Question: at which biaxial strain in the (001) plane does the density of Si7Sn9 (Cmm2) reach 4.724 g/cm³, within 0.006 g/cm³? Calculations with MACE-MPA-0 in MACE answer it. Runs are possible only at the following settings: -1.6, -0.8, 0, +0.8 and +1.6 %.

At 0 % the first run gives 4.662 g/cm³.

-0.8 % is chosen next, because the value is too low and stretching a crystal usually lowers its density. It gives 4.693 g/cm³.

By a straight line through the last two points, the target lies at about -1.60 %. -1.6 % is nearest and gives 4.725 g/cm³.

That is within the tolerance. The search stops here, after three runs.

Summary of all runs, in chronological order:

| strain (%) | density (g/cm³) |
|---|---|
| 0 | 4.662 |
| -0.8 | 4.693 |
| -1.6 | 4.725 |